The aim was to find the biaxial strain in the (0001) plane at which the volume per atom of Al2O3 (R-3c) reached 8.48 Å³, within 0.02 Å³. This was determined by calculations with PBE in Quantum ESPRESSO. Runs were possible only at the following settings: -3.6, -2.4, -1.2 and 0 %.

The initial setting was 0 %, for which 8.80 Å³ was obtained. The current value was too high, and because stretching a crystal usually gives it more volume, the search turned to the side this implied. At -1.2 % the result was 8.64 Å³.

A linear estimate from the last two runs placed the target near -2.4 %. The run was made at the closest available setting, -2.4 %, and gave 8.48 Å³. This met the target of 8.48 Å³ within the tolerance, and no further runs were made.